Our aim is to find the strain along [0001] under uniaxial stress at which Al5GaN6 (P3m1) has a volume per atom of 10.69 Å³, within 0.01 Å³. To this end we carry out a series of PBEsol calculations in VASP. Here the choice is limited: a run can be performed at -2.4, -1.2, 0, +1.2 and +2.4 %, and at no other setting.

Our first run is made at 0 % and returns 10.61 Å³.

So far the result is too low. Physics tells us that stretching a crystal usually gives it more volume, and following that hint we move to +2.4 %, where the value comes out at 10.77 Å³.

A linear estimate from the last two runs places the target near +1.2 %. The nearest setting we can use is +1.2 %, and there the calculation gives 10.69 Å³.

That falls within the tolerance, so no further runs are needed, and the search is complete after three runs.